Which of 13 crystals that contain aluminium has a band gap of 1.638 eV, within 0.100 eV? We calculate the band gap with PW91 in SIESTA 5.4.2, one candidate at a time. A relaxation with PBE precedes these calculations and supplies the structures.

The table below lists the mean atomic mass of each candidate, which is already known:

```
candidate	structure	mean atomic mass (u)
ScAl2GaN4	Pm	28
AlNi	CsCl type	43
Sc5AlIn2N8	P3m1	37
ScAlN2	Pmmn	25
BaZrAl2O6	R32	38
Sc2AlGaS6	R3	38
AlP	zinc blende	29
Sc2AlInO6	R3	33
LaAl2BiO6	P-3m1	50
GaAlAs2	P3m1	62
LiAlO2	P4_12_12	16
TiAl2Co4W	P4/mmm	65
AlGa2As3	Cm	65
```

Among crystals that contain aluminium, a higher mean atomic mass mostly goes with a smaller band gap, as earlier results show. The search uses this to choose its candidates.

The search starts with Sc2AlGaS6, whose band gap comes out as 1.019 eV. This is too low, so the next candidate has a lower mean atomic mass: Sc2AlInO6, with 33 u. It gives 3.590 eV. A straight line through the last two results puts the target at a mean atomic mass of about 37 u. Among the crystals left, Sc5AlIn2N8 comes nearest with 37 u, and it gives 1.572 eV. That matches the target of 1.638 eV, and the search stops after three runs.